At which pressure does the change in volume per atom of AgAu4Pd (P-6m2) reach -5.3 %, within 0.2 %? I answer this with EAM calculations in LAMMPS. Keep in mind that the calculations cover just 3, 6, 9 and 12 GPa. Values in between were not computed.

I begin with 6 GPa, which yields -3.6 %. Too high, but from one point I do not know which way to move. A second run at 3 GPa gives -1.9 %. Drawing a straight line through the last two results, I expect the target near 9.0 GPa. I run the closest available setting, 9 GPa, and get -5.2 %. The result lies within the tolerance, so I am done after three runs.